## Finding the strain along a shortest lattice vector under uniaxial stress that gives GeSe (single layer) the wanted electron affinity

The question was which strain along a shortest lattice vector under uniaxial stress brings the electron affinity of GeSe (single layer) to 3.173 eV, give or take 0.010 eV. I answered it with HSE06@PBE runs in GPAW 26.7.0. Before these runs, the structures were relaxed with a different method, PBEsol. The calculations can only be done at 0, +0.75, +1.5 and +2.25 %, so those are the values to pick from.

At 0 %, the result was 3.132 eV. My first run was at an end of the range. The value came out too low. That leaves settings on one side only, so I moved to +0.75 %. It gives 3.198 eV. Neither 0 % nor +0.75 % is within the tolerance, though 3.173 eV lies between their results. They are neighbours, so nothing is left to try. The nearer one is +0.75 %, at 3.198 eV. A linear estimate gives about +0.47 %.